A target density of 7.66 g/cm³ for BaSrHf2O6 (Fm-3m), within 0.01 g/cm³, is approached by varying the biaxial strain in the (111) plane, with each run computed using PBE in VASP 6.6.1. The search was confined to the discrete settings -1, -0.5, 0, +0.5 and +1 %.

A value of 7.76 g/cm³ results from the initial calculation at 0 %.
The current value was too high. Given that stretching a crystal usually lowers its density, a run at +1 % was carried out, and 7.66 g/cm³ was found.
The target of 7.66 g/cm³ is thus met within the tolerance, and no further runs were required.